**AlBN2 (P-4m2): setting the band gap by adjusting the biaxial strain in the (001) plane**

The question was at which biaxial strain in the (001) plane the band gap of AlBN2 (P-4m2) reaches 2.733 eV, to within 0.010 eV. I've tried to answer it with PBEsol calculations in Quantum ESPRESSO 7.5. Bear in mind that the only settings available for runs are 0, +1.5, +3 and +4.5 %.

I started at 0 %, which gave 2.938 eV. The first run used a setting at one end of the range, and its result was too high. That leaves only the settings on one side, so I tried +3 % next, which gave 2.732 eV. That falls within the tolerance, so no further runs were needed. Exactly 2.733 eV would, by interpolation between the runs, correspond to about +2.99 %.